Target: a mean nearest-neighbour distance of 2.611 Å ± 0.001 Å for GaAgRe2 (P4/mmm). Setting varied: pressure. Method: r2SCAN in VASP. Runs are available only at 0, 2, 4 and 8 GPa.

The first run, at 0 GPa, gives 2.635 Å. The result so far is too high. Since pressure usually brings the atoms closer together, the next run uses 2 GPa, which gives 2.629 Å. The last two results, joined by a straight line, point to about 8.0 GPa. We run the nearest available setting, 8 GPa, and obtain 2.611 Å. This meets the target of 2.611 Å within the allowed deviation. No further runs are needed.